### Screening crystals that contain tin for a target elastic constant C44

Sought here is a crystal among 10 crystals that contain tin with an elastic constant C44 of 106.3 GPa, within 4.0 GPa. Values come from PBE in the unnamed code, one candidate at a time.

Known values of the volume per atom, from earlier calculations, for each candidate:

```json
[
  {"candidate": "SrSn3Te4 (Pm-3m)", "volume per atom (Å³)": 34.32},
  {"candidate": "ZnNiSn2 (P-3m1)", "volume per atom (Å³)": 19.75},
  {"candidate": "Ti2SnPb3O9 (P4mm)", "volume per atom (Å³)": 14.50},
  {"candidate": "YScSn (I4/mmm)", "volume per atom (Å³)": 26.70},
  {"candidate": "Zn2SnO4 (spinel)", "volume per atom (Å³)": 11.99},
  {"candidate": "MgSnPb4Te6 (P-3m1)", "volume per atom (Å³)": 33.54},
  {"candidate": "GeSnC6 (P-42m)", "volume per atom (Å³)": 9.58},
  {"candidate": "Hf2Sn2PI (P4mm)", "volume per atom (Å³)": 22.82},
  {"candidate": "SrSn2PbO6 (P4/mmm)", "volume per atom (Å³)": 13.94},
  {"candidate": "Zn4SiGeSn2O12 (R3)", "volume per atom (Å³)": 10.49}
]
```

Earlier results for crystals that contain tin show that those with a larger volume per atom mostly have a lower elastic constant C44. This guides the choice. The first candidate is Zn2SnO4, and its elastic constant C44 comes out as 73.2 GPa. That is too low, so a crystal with a smaller volume per atom is next: GeSnC6, whose volume per atom is 9.58 Å³. It gives 178.2 GPa. Drawing a straight line through the last two points suggests a volume per atom of roughly 11.23 Å³, so Zn4SiGeSn2O12 (10.49 Å³) is next. It gives 79.2 GPa. Outcome: no crystal found. The results and the guiding rule point to a volume per atom between 9.58 Å³ and 10.49 Å³ for the wanted crystal, with 106.3 GPa as the aim, yet no untried candidate lies in that interval. Runs made: three runs. Closest result: 79.2 GPa, for Zn4SiGeSn2O12.